This memo describes a search for the pressure at which RuO4 (C2/c) has a minimum direct gap of 5.036 eV, within 0.040 eV. Each run is a calculation with DSH in VASP 6.6.1. Before these calculations, the structures were relaxed with HSE06+D3. Runs are possible at 0, 1, 2 and 3 GPa and at no other setting.

We start at 0 GPa, which gives 5.758 eV. The starting setting sat at the edge of what is available, and the value it produced is too high. That leaves only settings on one side. Running 1 GPa next gives 5.415 eV. A straight line through the last two runs reaches the target at about 2.1 GPa. The nearest available setting is 2 GPa, which gives 5.189 eV. From the last two runs, a linear estimate places the target near 2.7 GPa. The run at 3 GPa, the nearest available setting, gives 5.008 eV. With this result inside the tolerance, the search for 5.036 eV is complete after four runs.